Calculations with PBE in the unnamed plane-wave code are used to search 12 crystals that contain cadmium for one with a shear modulus of 30.05 GPa, within 0.70 GPa. Only one candidate is calculated at a time.

The volume per atom of each candidate is known from earlier calculations and is listed in the table below.

| candidate | structure | volume per atom (Å³) |
|---|---|---|
| MgZnCd2S2O2 | Amm2 | 19.6 |
| Ti2CdGeO6 | R3 | 12.5 |
| Zn2CdHgS4 | P3m1 | 23.2 |
| CdPb2TeSe2 | Immm | 29.5 |
| Na2CdPb | F-43m | 26.4 |
| Cd3Hg2Se2S3 | R3m | 27.8 |
| ZnCd3Se3S | Pm | 27.1 |
| Mn3CdTe4 | P-3m1 | 24.7 |
| Mg2Cd2TeSe3 | P3m1 | 30.1 |
| HfCd2O4 | Pbam | 13.5 |
| CaLa2CdAg4 | P4/mmm | 25.3 |
| Mg2ZnCdO4 | Amm2 | 13.9 |

Earlier results for crystals that contain cadmium show a tendency for a larger volume per atom to go with a lower shear modulus, and this tendency guides the search. The first candidate chosen is Na2CdPb. Its shear modulus is calculated as 9.72 GPa. This is too low, so a crystal with a smaller volume per atom is taken next: HfCd2O4, whose volume per atom is 13.5 Å³. It gives 42.49 GPa. A straight-line estimate gives a volume per atom of approximately 18.4 Å³ for the target. Of the candidates left, MgZnCd2S2O2 lies nearest, at 19.6 Å³, and a value of 18.19 GPa is found. Since the result falls short of the target, the next candidate should have a smaller volume per atom. Mg2ZnCdO4 is chosen (13.9 Å³), and 30.13 GPa is obtained. The search is concluded here, as this crystal gives the required value.